**Pressure required for a given density of AlGaIn2N4 (P3m1)**

For AlGaIn2N4 (P3m1), the pressure is adjusted until the calculated density lies within 0.020 g/cm³ of 6.179 g/cm³. All runs use PBE in VASP 6.6.1. Runs can be performed at 0, 3, 6, 9 and 12 GPa, and at no other setting.

The first run, at 0 GPa, gives 5.846 g/cm³.

The current result is too low, and pressure raises the density. The search therefore moves to 3 GPa. Result: 5.963 g/cm³.

The linear estimate based on the last two runs is 8.5 GPa. At 9 GPa, the nearest setting available, the result is 6.178 g/cm³.

With this result the target of 6.179 g/cm³ is reached within the tolerance, and the search stops.